A wanted volume per atom for W5MoN6 (Imm2): finding the right biaxial strain in the (001) plane

For W5MoN6 (Imm2), a volume per atom of 10.445 Å³ is wanted, with a tolerance of 0.030 Å³. The biaxial strain in the (001) plane is changed from run to run, and the volume per atom is calculated each time with PET-OMAD-S in UPET 0.3.1. The choice of settings is limited, since a run can be set up only at 0, +1.5, +3 and +4.5 %.

To begin with, a calculation is made at +1.5 %. It gives 10.232 Å³. So far the result is too low. It is known that stretching a crystal usually gives it more volume. Accordingly, +3 % is tried next, and 10.436 Å³ is obtained. The result is close enough to the target, 10.445 Å³, and no further runs are needed. In total, two runs were made.